The aim is the biaxial strain in the (0001) plane that brings the minimum direct gap of SiSn (P-6m2) to 1.516 eV within 0.020 eV. The calculations use PBE0 in PySCF 2.15.1. The calculations start from structures previously relaxed with r2SCAN. Calculations are available only at -2.4, -1.6, -0.8 and 0 %.

A first run at 0 % returns 1.379 eV. At the extreme setting the first result was too low, which leaves settings on one side only. The next run, at -1.6 %, gave 1.643 eV. From the last two runs, a linear estimate puts the target at about -0.83 %. The closest available setting is -0.8 %, which gives 1.510 eV. With this, the search for 1.516 eV is complete after three runs.